Target for Si8SnC (R3m): a density of 3.055 g/cm³, within 0.010 g/cm³. I change the pressure and calculate each setting with GFN1-xTB in tblite. For this, I am restricted to runs at 0, 3, 6 and 9 GPa.

Run 1 at 9 GPa: 3.137 g/cm³. Result is too high. From physics, pressure raises the density. Next I ran 6 GPa, and it gave 3.059 g/cm³. That matches 3.055 g/cm³ within tolerance. Done.